Adjusting the pressure to set the density of Sr2Tl2PN (Pmmm)

In this section, the pressure was sought at which the density of Sr2Tl2PN (Pmmm) reached 6.29 g/cm³ to within 0.02 g/cm³. The runs were made with r2SCAN in VASP. No settings other than 0, 0.5, 1 and 2 GPa could be used for the runs.

A first run was made at 0 GPa. It gave 6.20 g/cm³.

The current result was too low. As pressure raises the density, the setting was moved to 0.5 GPa, where the value came out at 6.28 g/cm³. Since the value was within the tolerance, the search concluded, having required two runs in all.